The aim is to find the strain along [0001] under uniaxial stress that gives CrSi2 (P6_422) a uniaxial stress of 4.051 GPa, to within 1.000 GPa. We run calculations with LDA in GPAW to find it. Only the following settings are possible for the runs: -2.4, -1.2, +1.2 and +2.4 %.

At −1.2 %, the first run gives −4.946 GPa. The value so far is too low. We know that more stretching needs more tensile stress. So the next run used +1.2 %. It gave 4.577 GPa. That is close enough to the target of 4.051 GPa. The search stops here. To reach exactly 4.051 GPa, interpolation between the runs suggests a setting of about +1.07 %.